Finding the strain along [11-20] under uniaxial stress that gives Sb2TeSe2 (R-3m) a chosen transverse strain

Our goal: tune the strain along [11-20] under uniaxial stress until the transverse strain of Sb2TeSe2 (R-3m) comes to -0.3 %, to within 0.1 %. Each run is an rVV10 calculation done in the unnamed code. Keep in mind that runs are possible only at -2, -1, +1 and +2 %, and at no other setting.

The first run is at -1 %, and it gives 0.3 %. The result is too high. It helps to recall that a crystal that is stretched in one direction usually shrinks across it. Following that, we try +1 %, which gives -0.3 %. Close enough, so no further runs are needed.